Question for this entry: at which strain along [100] under uniaxial stress does the density of HfO2 (Pca2_1) come to 10.65 g/cm³ (within 0.01 g/cm³)? I answer it with PBEsol runs in SIESTA 5.4.2. For this, I am restricted to runs at -1, 0, +1 and +2 %.

Run 1 at 0 %: 10.61 g/cm³.

So far the result is too low. I know that stretching a crystal usually lowers its density, so the next setting to try was -1 %. It gave 10.65 g/cm³.

Good enough: the result is within tolerance, and I made two runs in total.